**Searching scandium-doped crystals for a crystal with a chosen substitution energy**

Calculations with SevenNet-l3i5 in SevenNet 0.13.0, one candidate at a time, are used to find which of 9 scandium-doped crystals has a substitution energy of −0.168 eV, allowing 0.040 eV. Earlier calculations already provide the distance to the site's neighbours of each candidate, listed in the table below.

| candidate | crystal structure | defect | mean distance to neighbours (Å) |
|---|---|---|---|
| HfTiSi4 | C2/m | Sc-doped, cell of 36 atoms | 2.7680 |
| ZrHfO4 | P-4m2 | Sc-doped, cell of 24 atoms | 2.1057 |
| TaNbC | P3m1 | Sc-doped, cell of 27 atoms | 2.2350 |
| LuYO3 | P3m1 | Sc-doped, cell of 30 atoms | 2.0623 |
| ZrZnNi4 | F-43m | Sc-doped, cell of 24 atoms | 2.8283 |
| HfTiO4 | Pmc2_1 | Sc-doped, cell of 24 atoms | 2.0573 |
| La2O3 | Ia-3 | Sc-doped, cell of 40 atoms | 2.2284 |
| TiNbCo4 | F-43m | Sc-doped, cell of 24 atoms | 2.8475 |
| Zr3HfCN3 | R3m | Sc-doped, cell of 32 atoms | 2.3395 |

The choice is guided by a trend seen in earlier results for scandium-doped crystals: those with a larger distance to the site's neighbours mostly have a lower substitution energy. The first candidate is Sc-doped TiNbCo4, and its substitution energy comes out at −0.446 eV. The result falls short, which calls for a crystal with a smaller distance to the site's neighbours. The choice falls on Sc-doped HfTiSi4, at 2.7680 Å, and the calculation gives 0.097 eV. On a linear estimate from the last two results, the target lies at a distance to the site's neighbours near 2.8068 Å. Sc-doped ZrZnNi4, with 2.8283 Å, is the closest of the remaining crystals and gives −0.170 eV. That is within the tolerance, so this crystal is the one the search was looking for, found after three runs.